At which pressure does the density of BaSnCO (P3m1) equal 6.052 g/cm³, within 0.010 g/cm³? The question is answered by PBEsol calculations in VASP 6.6.1. The setting can take only the values 0, 1, 2, 3 and 4 GPa, and no others are available for calculation.

A first calculation at 0 GPa gives a value of 5.823 g/cm³. At this stage the result was too low. It is known that pressure raises the density. Accordingly, the search moved to 1 GPa, where the calculated value was 5.903 g/cm³. The straight line through the two most recent points crosses the target at about 2.9 GPa. A run at 3 GPa, the nearest available setting, gives 6.052 g/cm³. This result lies within the tolerance, and the search ended.